Searching crystals of space group P3m1 for a target band gap

Using r2SCAN+D4 in VASP, we calculate the band gap of 11 crystals of space group P3m1 one at a time until we find one that reaches 0.740 eV within 0.100 eV. The geometries entering these calculations come from a prior relaxation with PBEsol. To steer the search we use the mean atomic mass, which is already known for every candidate, as shown in the table below.

\begin{tabular}{lr}
\hline
candidate & mean atomic mass (u) \\
\hline
In2SbN & 91 \\
GaInN2 & 53 \\
GaIn3N4 & 59 \\
In2AsN & 80 \\
RbNaCO3 & 28 \\
MgZnCdO3 & 42 \\
Al5GaN6 & 24 \\
GaIn2SbAs2 & 95 \\
GaAlSb2 & 85 \\
Cd2HgTeS2 & 103 \\
In2PN & 69 \\
\hline
\end{tabular}

For crystals of space group P3m1, earlier results suggest that the mean atomic mass and the band gap tend to move in opposite directions: a higher mean atomic mass mostly comes with a smaller band gap. This helps us choose among the candidates. Our first choice is GaIn2SbAs2, for which we obtain 0.000 eV. To raise the result, a candidate with a lower mean atomic mass is selected: In2AsN (80 u), giving 0.000 eV. Since the value is too low, the search turns to a lower mean atomic mass, choosing In2PN (69 u). It gives 0.000 eV. As the last result is too low, we pick GaInN2, whose mean atomic mass of 53 u is lower, and find 0.698 eV. The result lies close enough to the target of 0.740 eV, and this crystal is therefore the one sought.